# Finding the pressure that gives Ni (bcc) a set mean nearest-neighbour distance

We want the pressure at which the mean nearest-neighbour distance of Ni (bcc) reaches 2.3255 Å, within 0.0010 Å. LDA calculations in Quantum ESPRESSO 7.5 answer this. The runs exist for 0, 2.5, 5 and 10 GPa, and for no other settings.

The search starts at 5 GPa, with a result of 2.3387 Å. Physics points the way here: pressure usually brings the atoms closer together. With the value too high, we pick 10 GPa. The result is 2.3254 Å.

That is close enough to 2.3255 Å, and we stop here after two runs. Interpolation between the runs puts exactly 2.3255 Å at about 9.96 GPa.